Which share of F replaced by H puts the reflectance at 589 nm of CaF2 (fluorite) at 12.2 %, within 0.5 %? Calculations with PBEsol in VASP settle it. Runs are only available at 0, 37.5, 50, 87.5 and 100 %.

A first run at 100 % gives 14.2 %.

The value from the first run, at the edge of the available settings, is too high. That leaves one direction only, and 50 % gives 7.9 %.

The last two runs, joined by a straight line, put the target near 84 %. The closest available, 87.5 %, gives 12.5 %.

This is within the tolerance, and the search is done.

All runs, in the order they were made:

| share replaced (%) | reflectance at 589 nm (%) |
|---|---|
| 100 | 14.2 |
| 50 | 7.9 |
| 87.5 | 12.5 |